### Matching a target minimum direct gap within a set of crystals that contain aluminium

Target: a minimum direct gap of 0.906 eV, within 0.050 eV, among 9 crystals that contain aluminium. Candidates are calculated one at a time with mBEEF in VASP. Structures: relaxed with r2SCAN prior to these calculations. The mean atomic mass of each candidate is already known:

```
candidate           mean atomic mass (u)
Al2In3Sb5 (I-4m2)                  100.7
Al2In2SbAs3 (Amm2)                  78.8
Al2In2As3P (Amm2)                   67.4
AlGaCu2Te2Se2 (C2)                  79.6
Al2In3P5 (I-4m2)                    55.3
Sc2AlInN4 (Cm)                      36.0
Al2In3N5 (I-4m2)                    46.8
Al2In3As5 (I-4m2)                   77.3
AlGaCu2Se2S2 (C2)                   55.7
```

The choice relies on earlier results for crystals that contain aluminium: where the mean atomic mass is higher, the minimum direct gap is mostly smaller. The search begins with Al2In3Sb5, which gives 0.525 eV. That is too low. Next comes a crystal with a lower mean atomic mass: AlGaCu2Te2Se2, at 79.6 u. It gives 0.891 eV. This is the crystal that was sought. The search ends.